Search over 12 crystals of three elements for a Debye temperature of 365 K, within 8 K. One PBEsol calculation per candidate, run in the unnamed code. Known mean atomic mass of each candidate:

| candidate | structure | mean atomic mass (u) |
|---|---|---|
| Co2Ni5Pt | I4/mmm | 75.80 |
| Ga2In3N5 | Imm2 | 55.39 |
| TaMoN | R3m | 96.97 |
| LuYO3 | R3c | 62.37 |
| Al2CoRh | C2/m | 53.95 |
| BaPbO2 | R-3m | 94.13 |
| Y2Sc2O | P4/mmm | 56.74 |
| TiMoN | I4_1md | 52.61 |
| GaBP2 | P3m1 | 35.62 |
| ZrTiN | Pmn2_1 | 51.03 |
| TaW2Mo | P4/mmm | 161.15 |
| TaFeRu2 | Heusler | 109.73 |

The choice of candidates follows a trend seen earlier for crystals of three elements. Those with a higher mean atomic mass mostly have a lower Debye temperature. First candidate: TaFeRu2, Debye temperature 403 K. Too high. TaW2Mo, whose mean atomic mass is 161.15 u, is higher in mean atomic mass and gives 364 K. This crystal is the one that was looked for, and the search ends.